**Identification of a crystal with a target Young's modulus among crystals that contain phosphorus**

For a set of 14 crystals that contain phosphorus, a candidate with a Young's modulus of 35.12 GPa, within 8.00 GPa, was sought. The calculations were performed with SevenNet and SevenNet-l3i5, one candidate at a time. For each candidate, the volume per atom obtained in earlier calculations is summarized in the table below.

```
candidate	volume per atom (Å³)
Sc2AsPO8 (I-4m2)	11.435
MgZnPI (Pc)	28.281
Sc5Al2P7 (C2/m)	18.085
Al5Sb2As2P (Imm2)	25.610
Ti4P2C (P-62m)	13.693
Ba3CdP2O (P4/mmm)	32.714
Al2Ga4PN5 (P1)	12.547
AlInAsP (P3m1)	25.111
TaNb2VP4 (Cm)	15.506
TaNb2P2C (Cm)	14.706
RbKIn2B2P4H2O18 (P1)	12.812
In5As2P3 (R3m)	27.681
Mg2SnPI3 (P4/mmm)	29.859
Al2Ga2As3P (Fmm2)	22.879
```

Earlier results for crystals that contain phosphorus show that those with a larger volume per atom mostly have a lower Young's modulus. This trend was used to guide the choice of candidates.

For Sc5Al2P7, the first candidate, the Young's modulus was calculated as 88.63 GPa. This result is too high, so a crystal with a larger volume per atom was chosen next: Al2Ga2As3P, whose volume per atom is 22.879 Å³. It gave 83.00 GPa. As the value was too high, In5As2P3 was taken next because of its larger volume per atom of 27.681 Å³. A value of 71.12 GPa was obtained. Since the value exceeded the target, Mg2SnPI3, with a larger volume per atom of 29.859 Å³, was calculated next, yielding 62.80 GPa. The result lay above the target. Accordingly, a candidate with a larger volume per atom was selected, namely Ba3CdP2O (32.714 Å³), which gave 34.45 GPa. Agreement within the tolerance was thereby obtained, and the search among the crystals was ended after five runs.